## Searching among crystals of two elements for a given band gap

Which of 11 crystals of two elements has a band gap of 4.76 eV, within 0.20 eV? The band gap is calculated for one candidate at a time with HSE06 in the unnamed code. Already available for all candidates is the mean atomic mass, listed here:

| candidate | structure | mean atomic mass (u) |
|---|---|---|
| KF | rock salt | 29.0 |
| KCl | P6_3/mmc | 37.3 |
| Gd2O3 | P-3m1 | 72.5 |
| ZnF2 | rutile | 34.5 |
| GaP | R-3m | 50.3 |
| TeO2 | Pbca | 53.2 |
| InP | zinc blende | 72.9 |
| PbS | rock salt | 119.6 |
| GeS2 | I-42d | 45.6 |
| KBr | P6_3/mmc | 59.5 |
| Rb2S | antifluorite | 67.7 |

The choice is guided by a trend seen in earlier results for crystals of two elements: those with a higher mean atomic mass mostly show a smaller band gap.

The calculation for ZnF2, the first candidate, gives 6.14 eV.

Too high, so GaP is tried next, with a higher mean atomic mass of 50.3 u. Its result is 1.44 eV.

On a straight line through the two latest results, the target corresponds to a mean atomic mass near 39.1 u. Next is KCl, the closest of those left at 37.3 u. It gives 6.02 eV.

Joining the last two results with a straight line points to a mean atomic mass of roughly 40.9 u. Of those left, GeS2, at 45.6 u, is nearest. It gives 3.78 eV.

The search ended without a match. Judging by the results so far and the rule that guided the search, the wanted crystal should have a mean atomic mass between 37.3 u and 45.6 u, but none of the untried candidates falls in that range. The closest result was that of GeS2, at 3.78 eV.